We have been determining, by calculation with r2SCAN in the unnamed plane-wave code, which isotropic strain gives C (diamond) a pressure of 30 GPa to within 2 GPa. The set of settings we were able to run comprises -3, -2.5, -2, -1.5, -1 and −0.5 % and nothing else.

At −0.5 %, the first calculation returned 7 GPa. Since compressing the lattice raises the pressure, and the value found so far was too low, the search shifted to −1.5 %, where the result was 22 GPa. The last two runs, joined by a straight line, point to about −2.03 %. At −2 %, the nearest setting we could use, the calculation gave 31 GPa. The result matches the target of 30 GPa within the tolerance, and with three runs made the search was finished.